### Screening crystals that contain gallium for a given effective electron mass

The question here is which of 10 crystals that contain gallium has an effective electron mass of 0.43 mₑ, within 0.01 mₑ. The effective electron mass was calculated with PBE+D3 in CP2K, for one candidate at a time. All structures were taken from an earlier relaxation with PBEsol. Earlier calculations give the band gap of every candidate. These values are collected in the table below.

| candidate | band gap (eV) |
|---|---|
| GaN (wurtzite) | 1.92 |
| Ca2Ga2HgO6 (R-3m) | 0.70 |
| GaAl3N4 (P-43m) | 3.46 |
| AlGaIn2S6 (P-6m2) | 0.38 |
| GaInO3 (R3c) | 1.74 |
| Ga2S3 (R-3c) | 0.57 |
| Al4Ga3InAs2P6 (Pm) | 1.26 |
| AlGaS3 (Cm) | 1.30 |
| Al6GaBN8 (F-43m) | 3.23 |
| GaIn5As2P4 (P1) | 0.44 |

Earlier results for crystals that contain gallium show that those with a larger band gap mostly have a larger effective electron mass. We use this to guide the choice of candidates. The first candidate is AlGaIn2S6, whose effective electron mass comes out as 0.10 mₑ. The result falls short of the target, which points to a crystal with a larger band gap. For GaN, with 1.92 eV, the value is 0.17 mₑ. This is too low, so the next candidate should have a larger band gap. We chose GaAl3N4, with a band gap of 3.46 eV, which gives 0.43 mₑ. With this result, the crystal is identified after three runs.